The task in this entry is to find, among 16 crystals that contain vanadium, one whose formation energy is −0.169 eV/atom within 0.030 eV/atom. Each candidate is calculated separately with SevenNet-0 in SevenNet. The mean nearest-neighbour distance of each candidate is known from earlier calculations and is listed below.

| candidate | structure | mean nearest-neighbour distance (Å) |
|---|---|---|
| VWN2 | P-6m2 | 2.133 |
| TiVSi4 | F222 | 2.526 |
| VW7N8 | P3m1 | 2.131 |
| Hf2V2WMo | C2/m | 2.777 |
| ScNb2VB4 | P1 | 2.094 |
| V2Mo | P6_3/mmc | 2.567 |
| NbVN2 | Pmm2 | 2.160 |
| VWSi2 | Pmc2_1 | 2.446 |
| VW3Si7Ge | Imm2 | 2.581 |
| TiV2CN2 | P-6m2 | 2.112 |
| Li2VCoS4 | C2/m | 2.393 |
| HfVB2 | P4/mmm | 2.306 |
| V6SnSb | Pm-3 | 2.489 |
| Hf2V | P-6m2 | 2.829 |
| V4GaS8 | F-43m | 2.307 |
| TiVGe4 | F222 | 2.628 |

Earlier results for crystals that contain vanadium show that those with a larger mean nearest-neighbour distance mostly have a higher formation energy, and I use this to guide the choice.

I start with Li2VCoS4 and obtain −0.892 eV/atom.

The result stays under the target, so the next candidate should have a larger mean nearest-neighbour distance. For Hf2V, with 2.829 Å, I get 0.241 eV/atom.

Drawing a straight line through the two latest results, I expect the target at a mean nearest-neighbour distance of roughly 2.671 Å. Among those left, TiVGe4, at 2.628 Å, is nearest, and I obtain −0.335 eV/atom.

That is too low, so I turn to a crystal with a larger mean nearest-neighbour distance: Hf2V2WMo, whose mean nearest-neighbour distance is 2.777 Å. It gives −0.184 eV/atom.

This crystal meets the target of −0.169 eV/atom, so the search ends here.